**Films that contain silicon with a desired ionisation energy**

This search identifies, among 9 films that contain silicon, a crystal whose ionisation energy equals 4.61 eV within 0.10 eV, calculating one candidate at a time (PBE, CP2K 2026.2). All crystal structures had been relaxed with r2SCAN prior to these calculations. From earlier calculations, the candidates have the following band gaps:

| candidate | crystal structure | film | band gap (eV) |
|---|---|---|---|
| MgSiN2(11-20) | R-3m | 4.2 Å | 0.44 |
| Rb2SiF6(110) | Fm-3m | 9.2 Å | 6.55 |
| K2SiF6(110) | Fm-3m | 11.4 Å | 6.94 |
| SiGe(10-10) | P6_3mc | 6.8 Å, H-capped | 1.05 |
| NbSi2BiO8(100) | I-4m2 | 10.2 Å | 1.74 |
| Si3Ge2Sn(11-20) | P3m1 | 4.0 Å, H-capped | 2.06 |
| HfSiO4(100) | P-42_1m | 6.7 Å | 3.61 |
| Li2SiO3(110) | Cmc2_1 | 9.2 Å | 4.47 |
| SiSn(10-10) | wurtzite | 7.3 Å, H-capped | 1.09 |

Earlier results show that films that contain silicon with a larger band gap mostly have a higher ionisation energy. The selection follows this trend.

For K2SiF6(110), the first candidate, the ionisation energy is 8.34 eV. This is too high, so a crystal with a smaller band gap follows: NbSi2BiO8(100) (1.74 eV), giving 6.62 eV. Since the value lies above the target, we turn to MgSiN2(11-20), whose band gap is smaller at 0.44 eV. It gives 4.07 eV. The linear estimate is a band gap of about 0.72 eV. SiGe(10-10), whose band gap is 1.05 eV, comes nearest and gives 4.56 eV. With this result, the crystal matching 4.61 eV is found.